Dependence of the mean nearest-neighbour distance of MgZnSe2 (R3m) on the share of Se replaced by Te

Calculations with PBEsol, performed in VASP, are used to find the share of Se replaced by Te at which MgZnSe2 (R3m) has a mean nearest-neighbour distance of 2.5410 Å, allowing a deviation of 0.0100 Å. Calculations are available only at the settings 0, 25, 50, 75 and 100 %.

Starting at 25 %, the calculation produces 2.5193 Å.

A second point is needed, as the value is too low but one run cannot show which way to go. At 0 %, the result is 2.4736 Å.

Moving the setting this way made the result worse, so the next run is placed on the other side, at 50 %, where it gives 2.5678 Å.

No setting satisfies the tolerance in this case. The results for 25 % and 50 %, which are neighbours among the available settings, bracket the target of 2.5410 Å without either coming close enough. The best of them is 25 %, with 2.5193 Å. On a straight line between the two results, the target corresponds to about 36 %.

The following table summarizes every run in the order in which it was performed.

| share replaced (%) | mean nearest-neighbour distance (Å) |
|---|---|
| 25 | 2.5193 |
| 0 | 2.4736 |
| 50 | 2.5678 |